The task is to find which of 11 crystals of space group I-42d that contain arsenic has a shear modulus of 49.3 GPa, within 1.0 GPa. The shear modulus is calculated for one candidate at a time with r2SCAN in GPAW 26.7.0.

Earlier calculations provide the mean nearest-neighbour distance for every candidate, as given in the following table.

| candidate | mean nearest-neighbour distance (Å) |
|---|---|
| CdSnAs2 | 2.631 |
| BeGeAs2 | 2.304 |
| GaInAs2 | 2.509 |
| ZnGeAs2 | 2.444 |
| MgGeAs2 | 2.483 |
| MgSiAs2 | 2.427 |
| GaAlAs2 | 2.459 |
| ZnSnAs2 | 2.501 |
| BeSiAs2 | 2.287 |
| ZnSiAs2 | 2.388 |
| CdGeAs2 | 2.495 |

For crystals of space group I-42d that contain arsenic, previous results indicate that the shear modulus is mostly lower when the mean nearest-neighbour distance is larger. This is used to order the candidates. Starting with BeGeAs2, the result was 58.1 GPa. The result exceeds the target. The next candidate is therefore ZnSiAs2, whose mean nearest-neighbour distance is larger at 2.388 Å. Its result was 49.2 GPa. The result matches the target of 49.3 GPa, so this is the crystal that was looked for. The search took two runs.